At which strain along [11-20] under uniaxial stress does the volume per atom of Si3N4 (P31c) come to 10.657 Å³, within 0.009 Å³? This is found out here by a series of calculations with PBE, carried out in VASP 6.6.1. The choice of settings is limited, since a run can be set up only at -2.4, -1.6, -0.8 and 0 %.

At -2.4 %, the first run gives 10.543 Å³. The result obtained so far is too low. This can be corrected by using the fact that stretching a crystal usually gives it more volume. On that basis -1.6 % is chosen, giving 10.587 Å³.

A straight line through the last two runs reaches the target at about -0.33 %. The nearest setting available is 0 %, where 10.676 Å³ is obtained. The target is enclosed by the results at -1.6 % and 0 %. For this reason -0.8 %, between them, is tried next. It gives 10.630 Å³. Settings -0.8 % and 0 % are neighbours, and their results enclose the target, 10.657 Å³. Neither of them is close enough, so the search ends without a match. The best result, 10.676 Å³, is given by 0 %. By linear interpolation, the target would be reached at about -0.33 %.

The table below summarises the runs described above, listed in the order in which they were performed.

| strain (%) | volume per atom (Å³) |
|---|---|
| -2.4 | 10.543 |
| -1.6 | 10.587 |
| 0 | 10.676 |
| -0.8 | 10.630 |